The target is a mean nearest-neighbour distance of 2.64 Å for AlGa2InSb4 (R3m). A deviation of up to 0.01 Å is acceptable. We change the strain along [0001] under uniaxial stress and calculate with PBEsol in VASP. Only the following settings can be chosen for a run: -3, -1.5, 0, +1.5 and +3 %.

We begin at 0 %. The first run gives 2.67 Å. The current value is too high. Here the physics helps, since stretching a crystal usually moves its atoms apart. The next setting is therefore -1.5 %. It gives 2.66 Å. The last two runs define a straight line. That line hits the target near -4.5 %. We run at -3 %, the nearest setting, and obtain 2.64 Å. The result is close enough to the target of 2.64 Å. We can stop the search now.